Which of 10 crystals that contain zinc has a band gap of 0.39 eV, within 0.07 eV? To answer this, PBE calculations in VASP were run for one candidate at a time.

Values of formation energy for all candidates were available from earlier calculations and are tabulated below.

| candidate | structure | formation energy (eV/atom) |
|---|---|---|
| CaZn2Ga2 | P4/nmm | -0.34 |
| ZnCd4O5 | I4/mmm | -1.03 |
| SrZn2N2 | P-3m1 | -0.27 |
| Nb4ZnPbC2 | P-6m2 | -0.36 |
| Zn3WPb3Sb2O14 | P321 | -1.43 |
| ZnPb4Se4S | I4mm | -0.49 |
| Ba2ZnHgO4 | P2 | -1.72 |
| ZnSnAs2 | P-4m2 | -0.18 |
| LiLa2ZnIn2 | P-6m2 | -0.39 |
| MgZn3CdSe5 | R3m | -0.78 |

Earlier data on crystals that contain zinc linked a higher formation energy with a smaller band gap in most cases. This relation, limited to crystals that contain zinc, directed the search. First, LiLa2ZnIn2 was calculated. Its band gap came out as 0.00 eV. Below target, so the search moved to a lower formation energy: MgZn3CdSe5 (-0.78 eV/atom) gave 0.92 eV. From the last two points, a straight line gave about -0.56 eV/atom for the formation energy at the target. ZnPb4Se4S, with -0.49 eV/atom, was nearest among those left and gave 0.44 eV. It matched 0.39 eV within the tolerance, which identified it as the crystal looked for. The search took three runs.